Among 11 crystals of two elements, we look for one with a shear modulus of 46.40 GPa within 7.00 GPa. vdW-DF-cx calculations in VASP 6.6.1 handle one candidate after the other.

Earlier calculations supply these values of the mean nearest-neighbour distance for the candidates:

```
candidate,mean nearest-neighbour distance (Å)
GaSb (zinc blende),2.66
GaAs (zinc blende),2.46
ZrRu (CsCl type),2.80
GaP (zinc blende),2.36
GaN (zinc blende),1.95
SnC7 (P-43m),1.71
NbC (rock salt),2.24
FeMo (CsCl type),2.57
NaIn3 (Cu3Au type),3.29
ZnO (rock salt),2.14
MoSb (CsCl type),2.85
```

Earlier results for crystals of two elements show that those with a larger mean nearest-neighbour distance mostly have a lower shear modulus. This guides the choice among the candidates.

1. First, we calculate GaN and obtain 104.96 GPa.
2. The result exceeds the target. We pick GaP, with a larger mean nearest-neighbour distance of 2.36 Å, and obtain 52.17 GPa.

The result falls within the tolerance of the target, so this crystal is the one sought, found after two runs.